We look for the isotropic strain that gives Pt (fcc) a pressure of -15.5 GPa, within 0.9 GPa. Each run is a PBE calculation in the unnamed code. Runs were possible at a fixed set of settings only. These were -3, -2.5, -2, -1.5, -1, -0.5, +0.5, +1, +1.5, +2, +2.5 and +3 %.

The first run is at -0.5 %. It gives 3.9 GPa.

The current value is too high. Here the physics helps, since compressing the lattice raises the pressure. The next setting is therefore +1.5 %. It gives -9.7 GPa.

Fitting a straight line to the last two runs gives about +2.35 %. So the next run is at +2.5 %. It gives -14.9 GPa.

The target is reached, and the search ends after three runs.